The question is which strain along [010] under uniaxial stress brings the volume per atom of MgGe2SnSb4 (Cm) to 27.023 Å³, within 0.050 Å³. Calculations with r2SCAN in VASP 6.6.1 answer it. The available settings are limited to -3, -1.5, 0, +1.5 and +3 %.

First run, at −1.5 %: 26.318 Å³. Stretching a crystal usually gives it more volume. With the value too low, the next run uses +1.5 % and gives 26.838 Å³. From a straight line through the two latest results, the target is expected near +2.6 %. At +3 %, the nearest setting available, the result is 27.003 Å³. The result lies within tolerance. Total: three runs.